Runs in MACE with MACE-MPA-0 are used to find the biaxial strain in the (001) plane at which the volume per atom of Ti3Al8Mo (Imm2) comes to 15.1 Å³, to within 0.1 Å³. No setting other than -3, -1.5, 0, +1.5 and +3 % can be run.

First run at 0 %: the result is 15.6 Å³.

So far the result is too high. It is known that stretching a crystal usually gives it more volume. The search therefore moves to −1.5 %, which gives 15.3 Å³.

A straight line through the two latest points meets the target at roughly −2.5 %. Next is −3 %, the nearest available, giving 15.1 Å³.

That is within the tolerance, so the search ends here.